### Finding the strain along [0001] under uniaxial stress that gives KZnAs (P-6m2) the wanted volume per atom

The goal is a volume per atom of 25.919 Å³ for KZnAs (P-6m2), within 0.020 Å³. We change the strain along [0001] under uniaxial stress and calculate the volume per atom with PBEsol, using VASP. You can run the calculation at -1.5, -1, -0.5 and 0 %, but at no other setting.

The search starts at 0 %, with a result of 26.028 Å³.
The current value is too high. Because stretching a crystal usually gives it more volume, the next setting is -1 %. This run gives 25.793 Å³.
A straight line through the last two runs reaches the target at about -0.46 %. The nearest available setting is -0.5 %. It gives 25.910 Å³.
That meets the target of 25.919 Å³. No more runs are needed.

Here are all the runs, listed in the order in which they were done.

| strain (%) | volume per atom (Å³) |
|---|---|
| 0 | 26.028 |
| -1 | 25.793 |
| -0.5 | 25.910 |